We want the pressure at which the density of WMo3Te8 (Imm2) reaches 8.516 g/cm³, within 0.050 g/cm³, and we find it with r2SCAN+rVV10 calculations in VASP 6.6.1. The settings we can actually compute are 0, 1.5, 3, 4.5 and 6 GPa, and that is the full list.

We start at 0 GPa and get 8.007 g/cm³. Right now we are too low. Here the physics helps: pressure raises the density. That points us to 3 GPa, which gives 8.546 g/cm³. Close enough: the result sits within the tolerance, so the search ends here.